Among 14 crystals of space group Cm that contain selenium, the aim was a band gap of 0.96 eV to within 0.06 eV. Each candidate was calculated in turn with PBE in GPAW with local orbitals.

The mean atomic mass was already known for each candidate and is listed below.

| candidate | mean atomic mass (u) |
|---|---|
| MgMnSe2 | 59.30 |
| Zn5Cd5Se8S2 | 79.24 |
| MgCdSeS | 61.94 |
| Mg5Te3Se2 | 66.23 |
| BeCdSeS | 58.11 |
| BiSb3Te5Se | 129.12 |
| InSb3Te4Se2 | 114.84 |
| Ge2SnSe3 | 83.48 |
| Cd5Te3Se2 | 110.28 |
| Zn5Te3Se2 | 86.76 |
| Cd3Pb2TeSe4 | 119.51 |
| Hg5Te3Se2 | 154.37 |
| Hg2Pb2Te3Se | 159.67 |
| Cd4SeS3 | 78.10 |

For crystals of space group Cm that contain selenium, a higher mean atomic mass had mostly come with a smaller band gap in earlier results, so the search followed that trend.

1. The first candidate was BiSb3Te5Se, with a band gap of 0.41 eV.
2. The value fell short of the target, so we moved to a lower mean atomic mass and took Zn5Te3Se2 (86.76 u), which gave 0.91 eV.

With this result the crystal was identified, and the search was complete.